Which of 8 crystals of space group P4/mmm that contain nitrogen has a maximum zone-centre phonon frequency without LO shift of 526.8 cm⁻¹, within 7.0 cm⁻¹? The maximum zone-centre phonon frequency without LO shift is calculated with LDA in SIESTA, one candidate at a time.

The volume per atom of each candidate, known from earlier calculations, is listed below.

```
candidate  volume per atom (Å³)
V2CN                       8.47
ScInN2                    11.73
Mn2GaNiN                  10.25
YInN2                     13.40
ScAlN2                     9.71
Ca2MgSbN                  19.66
Ca2MgPN                   17.87
Ca2MgAsN                  18.36
```

The choice is guided by earlier results for crystals of space group P4/mmm that contain nitrogen: a larger volume per atom usually comes with a lower maximum zone-centre phonon frequency without LO shift. First candidate: YInN2. Its maximum zone-centre phonon frequency without LO shift comes out as 471.4 cm⁻¹. The value lies below the target, so Mn2GaNiN is chosen for its smaller volume per atom, 10.25 Å³. It yields 697.9 cm⁻¹. The last two results, joined by a straight line, suggest a volume per atom of about 12.63 Å³. The nearest candidate still available is ScInN2 at 11.73 Å³. It gives 524.4 cm⁻¹. The result is within the tolerance. This crystal is the one sought, found after three runs.